Here, PBEsol calculations in VASP locate the biaxial strain in the (001) plane that gives Cd5HgS6 (Cm) a density of 5.217 g/cm³ to within 0.004 g/cm³. Only the settings 0, +0.5, +1 and +1.5 % are available for this search.

A first run at +0.5 % returns 5.274 g/cm³. The current value is too high. It is known that stretching a crystal usually lowers its density. This points the search to +1.5 %, and the run there gives 5.218 g/cm³. The value falls within the tolerance of the target, which ends the search.